The target is a Fermi velocity of 5.758 ×10⁵ m/s for BaSi2 (CdI2 type), with a tolerance of 0.010 ×10⁵ m/s. We vary the biaxial strain in the (10-10) plane and compute each setting with PBEsol in FLEUR MaX-R8.1. The structures come from a prior relaxation with r2SCAN. We restrict the calculations to the settings -1.5, -0.75, 0, +0.75 and +1.5 %, since the setup admits no others.

Starting at +0.75 %, we find 5.566 ×10⁵ m/s. We are below the target and do not yet know the direction, so we probe 0 %. The result is 5.618 ×10⁵ m/s. From a linear estimate through the last two points, the target lies at about −2.02 %. At the nearest setting, −1.5 %, we find 5.760 ×10⁵ m/s. This is close enough to the target of 5.758 ×10⁵ m/s, and the protocol ends after three runs.